Which of these 14 crystals that contain sulfur has a density of 5.312 g/cm³, within 0.200 g/cm³? I calculated the density with rev-vdW-DF2 in CP2K 2026.2, one candidate at a time. The candidates, with their known mean atomic mass:

```
candidate          mean atomic mass (u)
CaYAsS (P4/mmm)                   58.99
HfSn3S8 (P-3m1)                   65.92
TaSnS4 (P2/m)                     71.32
YTlS2 (R-3m)                      89.35
Sn8Te4SeS3 (R-3m)                102.20
Sn4Te2SeS (P2/m)                 105.13
Ge2SnSb2S6 (R3m)                  63.62
PtWSe2S2 (C2/m)                  100.16
Zn4SeS3 (P-43m)                   54.58
Mg4Se3S (P-43m)                   45.77
CdHg3TeS3 (Pmm2)                 117.25
W2Mo2SeS7 (Cm)                    71.91
WSnS4 (P-6m2)                     71.80
Zr4Se7S (Pm)                      79.15
```

In earlier results for crystals that contain sulfur, the density is mostly higher when the mean atomic mass is higher. This trend guides the choice.

For Ge2SnSb2S6, the first one I calculated, the density is 4.437 g/cm³. To bring the value up I chose Zr4Se7S, with a higher mean atomic mass (79.15 u). It gives 5.202 g/cm³. This is the crystal I was looking for, so the search ends here.